Using r2SCAN in VASP 6.6.1, I vary the biaxial strain in its plane until the film height of HgPbSe2 (single layer) is 5.18 Å to within 0.01 Å. I can only run the calculations at -1.5, -0.75, 0, +0.75 and +1.5 %.

Starting at −0.75 %, I get 5.22 Å. Above target. One run is not enough to choose a direction, so next is +0.75 %, giving 5.12 Å.

By a straight line through the last two results, the target lies at about −0.15 %. I ran the nearest setting, 0 %, and got 5.17 Å. Close enough to 5.18 Å. Search done.